The question is at which pressure the lattice parameter a of Zr2Nb3C2N3 (R3m) reaches 3.13 Å, within 0.01 Å. This can be answered with calculations using PBEsol in VASP 6.6.1. Only the following settings can be run: 0, 3, 6 and 12 GPa.

Starting at 0 GPa, the calculation gives 3.17 Å. The value so far is too high. Since pressure usually shortens the lattice parameters, the next setting to try is 6 GPa, which gives 3.15 Å.

Fitting a straight line to the last two runs gives roughly 12.0 GPa. Taking the nearest available setting, 12 GPa, the result is 3.13 Å. That falls within the tolerance around the target, which ends the search.

Below is a summary of the runs discussed so far, listed in the order they were done.

```
pressure (GPa),a (Å)
0,3.17
6,3.15
12,3.13
```